The goal is a density of 8.226 g/cm³, to within 0.200 g/cm³, among 10 crystals of space group Fm-3m that contain oxygen. Candidates are calculated one after another with LDA in Quantum ESPRESSO. The table gives the known mean atomic mass of every candidate.

<table>
<tr><th>candidate</th><th>mean atomic mass (u)</th></tr>
<tr><td>HfTiPb2O6</td><td>73.68</td></tr>
<tr><td>Sr2ZrTiO6</td><td>41.03</td></tr>
<tr><td>Ca2MgSO6</td><td>23.25</td></tr>
<tr><td>FeCoPb2O6</td><td>62.52</td></tr>
<tr><td>Ba2TaAlO6</td><td>57.86</td></tr>
<tr><td>BaTi2PbO6</td><td>53.63</td></tr>
<tr><td>BaSrNb2O6</td><td>50.68</td></tr>
<tr><td>HfTiGe2O6</td><td>46.76</td></tr>
<tr><td>Sr2MgSO6</td><td>32.76</td></tr>
<tr><td>Ca2SiGeO6</td><td>27.69</td></tr>
</table>

Among crystals of space group Fm-3m that contain oxygen, a higher mean atomic mass has mostly gone with a higher density in earlier results, and the search uses this.

Ca2MgSO6 comes first and gives 4.091 g/cm³.

Too low, so next comes a crystal with a higher mean atomic mass: FeCoPb2O6, at 62.52 u. It gives 9.788 g/cm³.

From the last two results, a linear estimate puts the target near a mean atomic mass of 51.75 u. The next candidate is therefore BaSrNb2O6, with 50.68 u. It gives 6.480 g/cm³.

The linear estimate is a mean atomic mass of about 56.93 u. Of the remaining candidates, Ba2TaAlO6 comes closest with 57.86 u, and it gives 7.826 g/cm³.

No crystal was found. Judging by the results and the search rule, the mean atomic mass should lie between 57.86 u and 62.52 u, yet every remaining candidate falls outside this interval. Closest was Ba2TaAlO6, with 7.826 g/cm³.